Problem: find the thickness of a film with (110) faces at which the electron affinity of SnS2 (I-42d) reaches 4.740 eV within 0.006 eV. The electron affinity is calculated with MS2 in VASP. The geometries were taken from a prior relaxation with r2SCAN. Runs can be performed at 7.8, 9.7, 11.7 and 13.6 Å, and at no other setting.

Run 1: at 11.7 Å, result 4.766 eV. This is too high. A single run does not show the direction of change, so a second run is made at 9.7 Å, giving 4.738 eV. The tolerance is met, and no further runs are needed. The search took two runs.